# Matching a set maximum zone-centre phonon frequency without LO shift across crystals that contain zinc

The search covers 16 crystals that contain zinc. Its aim is a maximum zone-centre phonon frequency without LO shift of 252.4 cm⁻¹, within 20.0 cm⁻¹. Each step is one calculation with r2SCAN in the unnamed code. The table below lists one value per candidate. That value is the volume per atom, taken from earlier calculations.

```
candidate            volume per atom (Å³)
ZnS (NiAs type)                      16.4
ZnSnO3 (P2/c)                        11.1
ZnMoO4 (I4_1/a)                      11.2
Zn2GaAgSe4 (I-42m)                   23.8
Mg2ZnAg (Heusler)                    17.7
ZnCd2S3 (P3m1)                       23.4
HfZn3 (Fm-3m)                        15.7
Zn3CdTe2Se2 (P3m1)                   27.1
MgZn3S4 (P3m1)                       20.3
ZnO (R3m)                            11.8
ZnCd2Te3 (P3m1)                      33.0
Zn3BeS4 (P-43m)                      18.2
TaZn2 (cubic Laves)                  14.5
ThZn2 (P6/mmm)                       21.5
ZnCu2SiSeS3 (Cm)                     18.6
VZn3 (Cu3Au type)                    13.5
```

Among crystals that contain zinc, a larger volume per atom mostly goes with a lower maximum zone-centre phonon frequency without LO shift. This rule comes from earlier results. It is used to pick the next candidate. For ZnMoO4, the first candidate, the maximum zone-centre phonon frequency without LO shift is 870.8 cm⁻¹. This is above the target. The next candidate should have a larger volume per atom. The choice is ZnCd2Te3 (33.0 Å³), which gives 178.3 cm⁻¹. This is below the target. The next candidate should have a smaller volume per atom. The choice is Zn3CdTe2Se2 (27.1 Å³), which gives 222.9 cm⁻¹. The last two results, joined by a straight line, suggest a volume per atom of about 23.2 Å³. Among those left, ZnCd2S3 (23.4 Å³) is closest, and it gives 327.4 cm⁻¹. If the last two results are joined by a straight line, the target corresponds to a volume per atom of roughly 26.1 Å³. Among those not yet calculated, Zn2GaAgSe4 (23.8 Å³) is nearest, and the result is 249.4 cm⁻¹. This crystal meets the target of 252.4 cm⁻¹. The search ends here.